The strain along [110] under uniaxial stress needed for a given uniaxial stress of Ba2ZrTiO6 (P4/mmm)

At which strain along [110] under uniaxial stress does the uniaxial stress of Ba2ZrTiO6 (P4/mmm) reach −1.8 GPa, within 0.4 GPa? Calculations with PBEsol in Quantum ESPRESSO answer the question. Calculations are available only at -1.5, -0.75, +0.75 and +1.5 %.

The first run, at +1.5 %, gives 3.8 GPa. So far the value is too high. It is known that more stretching needs more tensile stress, and this points to +0.75 % as the next setting. The calculation there gives 1.9 GPa. Drawing a straight line through the last two results puts the target near −0.71 %. The run is made at −0.75 %, the nearest available setting, and gives −2.0 GPa. Since the value is now within the tolerance, no further runs are needed. The search took three runs in all.